How the pressure sets the Young's modulus of ScN (rock salt)

We look for the pressure that brings the Young's modulus of ScN (rock salt) to 413.93 GPa, with a tolerance of 2.00 GPa. The calculations use PBEsol as implemented in Quantum ESPRESSO 7.5. The choice is restricted to the settings 0, 1.5, 3 and 6 GPa, since runs are possible at these values only.

Our first run is at 0 GPa and gives 399.20 GPa.

Next came 3 GPa, which gave 414.90 GPa. It was chosen because the first run, made at the outermost setting, had produced a value that was too low, leaving only the settings on one side. This meets the tolerance, and the search ends here, having taken two runs in total.